Using VASP at the LAK level, we searched for the biaxial strain in the (0001) plane giving AlN (wurtzite) an in-plane stress of -8.46 GPa, within 0.80 GPa. Only -1.5, -0.75, +0.75 and +1.5 % can be used as settings for the runs.

The first run, at -0.75 %, gives -3.87 GPa. The current value is too high. As more stretching needs more tensile stress, -1.5 % is the sensible next step, and it gives -7.98 GPa. That is within the tolerance of the target, so the search stops here.